## The pressure at which LiGeBO4 (I-4) reaches the wanted band gap

You wanted to know what pressure brings the band gap of LiGeBO4 (I-4) to 4.702 eV, give or take 0.010 eV. I ran rev-vdW-DF2 calculations in CP2K to find out. Bear in mind that the only settings available for runs are 0, 1.5, 3 and 6 GPa.

To begin with I did a run at 0 GPa and got 4.574 eV.

The opening run took the setting at one limit of the range and fell short. Every remaining candidate therefore lay on one side, and 3 GPa came next, giving 4.703 eV.

That falls within the tolerance, so no further runs were needed.

Interpolating between the runs, exactly 4.702 eV would be reached at about 2.98 GPa.